Which of 10 crystals of space group Cmcm has a minimum optical phonon frequency of 135.6 cm⁻¹, within 8.0 cm⁻¹? Runs with PET-OMAD-S in UPET test one candidate at a time. The volume per atom of every candidate is known from earlier calculations:

| candidate | volume per atom (Å³) |
|---|---|
| Si | 21.6 |
| ZrPt | 18.7 |
| RhRu3 | 13.3 |
| LaPt | 24.7 |
| VAlB | 10.7 |
| K2AuP | 27.2 |
| Mg3VN3 | 11.8 |
| VB | 8.9 |
| Al2Cu | 14.1 |
| CaSi | 23.0 |

Earlier results for crystals of space group Cmcm show a trend. Those with a larger volume per atom mostly have a lower minimum optical phonon frequency. This guides the choice of candidates. The first candidate, K2AuP, gives 44.0 cm⁻¹. The result is too low. Next is a crystal with a smaller volume per atom: Si, with 21.6 Å³. It gives 54.6 cm⁻¹. Below the target. Next candidate: Al2Cu, with a smaller volume per atom of 14.1 Å³. Result: 83.6 cm⁻¹. Too low. So the next candidate has a smaller volume per atom. This is VAlB, at 10.7 Å³. Result: 246.8 cm⁻¹. A straight line through the last two results puts the target at a volume per atom of about 13.0 Å³. Closest among those left is RhRu3 (13.3 Å³), which gives 137.7 cm⁻¹. This is the crystal we were looking for. No further candidate is needed.